### Searching crystals that contain gallium for a target band gap

Which of 9 crystals that contain gallium reaches a band gap of 0.8 eV, to within 0.1 eV? Candidates are calculated in turn with PBE in VASP 6.6.1. The table below lists the mean nearest-neighbour distance of every candidate, taken from earlier calculations.

```
candidate           mean nearest-neighbour distance (Å)
ScAl2GaB2N6 (Cm)                                  1.722
AlGaSe3 (R3c)                                     2.553
Al2GaF9 (P-3m1)                                   1.829
AlGa3SbAs2P (Pm)                                  2.466
AlGa3Sb2As2 (P3m1)                                2.546
Y2GaN3 (P3m1)                                     2.118
Ga2InAsP2 (Imm2)                                  2.450
Al3Ga2SbP4 (Cm)                                   2.411
Mn2GaFeC (P4/mmm)                                 2.051
```

The choice is guided by earlier results for crystals that contain gallium: in these, a larger mean nearest-neighbour distance mostly comes with a smaller band gap. For AlGaSe3, the first candidate, the result is 0.0 eV. With the result below the target, the search moves to a smaller mean nearest-neighbour distance and takes Al3Ga2SbP4 (2.411 Å), which gives 0.8 eV. With this result the crystal sought is found, and no further candidates are examined.